Target: a volume per atom of 17.02 Å³ for InCuAu2 (P4/mmm), within 0.01 Å³. Calculations with PET-MAD-S 1.6 in UPET search over biaxial strain in the (001) plane. Runs can be made at 0, +1, +2 and +3 % and at no other settings.

Starting at 0 % gives 16.96 Å³. Because stretching a crystal usually gives it more volume, a value that is too low points to +2 %. That setting gives 17.08 Å³. A straight line through the last two runs reaches the target at about +1.0 %. The nearest available setting, +1 %, gives 17.02 Å³. This is within tolerance of the target, 17.02 Å³, and the search ends after three runs.